### A search of crystals that contain antimony by minimum direct gap

I used r2SCAN+D4 in the unnamed code to find which of 10 crystals that contain antimony reaches a minimum direct gap of 1.11 eV. The tolerance was 0.01 eV, and each run covered one candidate. Before these calculations, the structures were relaxed with PBE+D3(BJ). The mean atomic mass is already known for each candidate. Here it is:

```json
[
  {"candidate": "Bi4Sb2Te9", "structure": "Cm", "mean atomic mass (u)": 148.5},
  {"candidate": "GaSb3Te2Se4", "structure": "Cm", "mean atomic mass (u)": 100.6},
  {"candidate": "Sb2Se3", "structure": "C2/m", "mean atomic mass (u)": 96.1},
  {"candidate": "Bi3SbTe3Se3", "structure": "R3m", "mean atomic mass (u)": 136.8},
  {"candidate": "BiSb3Te3S3", "structure": "R3m", "mean atomic mass (u)": 105.3},
  {"candidate": "Bi5SbTe8Se", "structure": "Cm", "mean atomic mass (u)": 151.1},
  {"candidate": "BiSb3Te5Se", "structure": "R3m", "mean atomic mass (u)": 129.1},
  {"candidate": "Sb4Te2SeS3", "structure": "Pm", "mean atomic mass (u)": 91.7},
  {"candidate": "Sb2S3", "structure": "C2/m", "mean atomic mass (u)": 67.9},
  {"candidate": "Bi2Sb4Te9", "structure": "C2/m", "mean atomic mass (u)": 136.9}
]
```

Earlier results for crystals that contain antimony show that those with a higher mean atomic mass mostly have a smaller minimum direct gap. I used that to choose among the candidates.

1. The search began with Bi2Sb4Te9. That gives 0.22 eV.
2. That is too low. So the next candidate has a lower mean atomic mass: Sb4Te2SeS3, at 91.7 u. It gives 0.35 eV.
3. Too low, so I picked Sb2S3, whose mean atomic mass is lower at 67.9 u. Its result is 1.11 eV.

This is the one. The search among the crystals stops here.